We have 13 crystals that contain nitrogen. We want one with a minimum direct gap of 1.528 eV, give or take 0.100 eV. Each candidate is calculated separately with TASK in GPAW. The structures used here were not relaxed with the same method. They were relaxed beforehand with PBEsol. Before starting, look at the mean atomic mass. The table gives it for all candidates.

| candidate | mean atomic mass (u) |
|---|---|
| LiZnN (half-Heusler) | 28.78 |
| InAlN2 (P3m1) | 42.45 |
| MgSiSbN (P3m1) | 47.04 |
| Al2InN3 (Cc) | 35.13 |
| YScBN3 (Imm2) | 31.12 |
| Al7GaN8 (P3m1) | 23.17 |
| YInN2 (R-3m) | 57.94 |
| Ga2InN3 (I-4m2) | 49.38 |
| AlGa5N6 (P3m1) | 38.30 |
| YAl7N8 (P3m1) | 24.36 |
| GaN (zinc blende) | 41.87 |
| GaInN2 (P-4m2) | 53.14 |
| AlN (wurtzite) | 20.49 |

Here is a useful pattern from earlier results. Among crystals that contain nitrogen, the minimum direct gap is mostly smaller when the mean atomic mass is higher. This guides the search.

The search starts at GaInN2. There the minimum direct gap is 1.169 eV. The target is higher than this. We move to a crystal with a lower mean atomic mass. That is Ga2InN3, at 49.38 u. The result is 1.596 eV. This crystal fits. The search is over.